A search was made for the biaxial strain in its plane at which the film height of ScSbTeSe2 (single layer) equals 6.57 Å to within 0.01 Å, using RPBE as implemented in Quantum ESPRESSO. Calculations are available only at 0, +0.5, +1 and +2 %, so the search is confined to these settings.

The search begins at 0 %, where the value is 6.72 Å. With the first run placed at one end of the range of settings and its result too high, the remaining candidates all lay on one side, and the following run, at +0.5 %, gave 6.68 Å.

According to a linear estimate from the last two runs, the target lies near +1.87 %. At +2 %, the nearest setting available, the calculation yields 6.58 Å. This is close enough to the target of 6.57 Å, and the search ended after three runs.